At which biaxial strain in the (100) plane does the density of ZrHf3Se8 (C2/m) attain 7.39 g/cm³, within a tolerance of 0.02 g/cm³? This question is addressed by PBE+D3(BJ) calculations in VASP. The available runs are restricted to settings of -2.4, -1.6, -0.8 and 0 %.

The search starts at 0 % and returns 7.18 g/cm³. The current value is too low. As stretching a crystal usually lowers its density, the appropriate next setting is -1.6 %, for which the calculation returned 7.38 g/cm³. With 7.38 g/cm³ at -1.6 %, the target of 7.39 g/cm³ is reached after two runs.